The task in this exercise is to find the biaxial strain in the (001) plane that brings the effective hole mass of HfTi3O8 (Immm) to 2.241 mₑ, to within 0.004 mₑ, using AM05 as implemented in SIESTA. Calculations are available only at the following settings: 0, +0.75, +1.5 and +2.25 %.

Starting at 0 %, the calculation yields 2.311 mₑ. Our first choice was an extreme setting, and it produced a value that is too high. Only one side of the range is left to search. Running +0.75 % gives 2.270 mₑ. The linear estimate from the last two runs is about +1.28 %. Taking the nearest setting, +1.5 %, we find 2.242 mₑ. Here the result meets the target within the tolerance, and the search is complete after three runs.